Strain along [001] under uniaxial stress and the uniaxial stress of GaP (zinc blende)

Calculations with LDA in the unnamed code were used to find at which strain along [001] under uniaxial stress the uniaxial stress of GaP (zinc blende) came to -1.59 GPa, within 0.20 GPa. The calculations could be set up only at the following settings: -1.6, -0.8, +0.8 and +1.6 %.

The first calculation was done at -0.8 % and gave -0.81 GPa.

The value so far was too high. Since more stretching needs more tensile stress, the next run used -1.6 %, which gave -1.60 GPa.

That value was close enough to -1.59 GPa, and the search stopped there, having taken two runs.

Interpolated between the runs, the setting for exactly -1.59 GPa was about -1.590 %.